Finding the pressure that gives MoP (WC type) a chosen c-axis product of resistivity and mean free path

Here we search for one setting. What pressure brings the c-axis product of resistivity and mean free path of MoP (WC type) to 8.957 ×10⁻¹⁶ Ω m²? We accept any result within 0.006 ×10⁻¹⁶ Ω m². The runs use the unnamed code with PBEsol. Runs are possible at 0, 2, 4 and 6 GPa, and at no other setting.

The first run is at 0 GPa. It gives 8.977 ×10⁻¹⁶ Ω m².

We started at the extreme setting. The value was too high. So we can only move in one direction, and 2 GPa comes next. It gives 8.960 ×10⁻¹⁶ Ω m². The result lies within the tolerance. The search is over after two runs.